**Screening of crystals of three elements for a prescribed density**

Which of 10 crystals of three elements has a density of 4.023 g/cm³, within 0.100 g/cm³? Candidates are calculated one after another with MACE-MPA-0+D3(BJ) in MACE 0.3.16. Known values of the mean atomic mass for all candidates are as follows.

| candidate | structure | mean atomic mass (u) |
|---|---|---|
| Al4CO4 | Cmc2_1 | 20 |
| Sr3SnO | Pm-3m | 80 |
| Li2TeO3 | C2/c | 32 |
| AlCuS2 | R-3m | 39 |
| MgSiO3 | R-3 | 20 |
| AlIn2As3 | Cc | 80 |
| TaNbO5 | I4mm | 51 |
| AlIn3As4 | Amm2 | 84 |
| In2CdO4 | spinel | 58 |
| GeSn3O8 | C2/m | 46 |

Among crystals of three elements, a higher mean atomic mass has mostly been found together with a higher density in earlier calculations, and the search is guided accordingly.

The first candidate is GeSn3O8, with a density of 6.635 g/cm³.

Too high. A lower mean atomic mass is chosen next, that of MgSiO3 (20 u), which yields 3.770 g/cm³.

Since the value is too low, Li2TeO3 is calculated next for its higher mean atomic mass of 32 u. The result is 3.974 g/cm³.

This matches 4.023 g/cm³ within the tolerance, so the search is concluded with this crystal.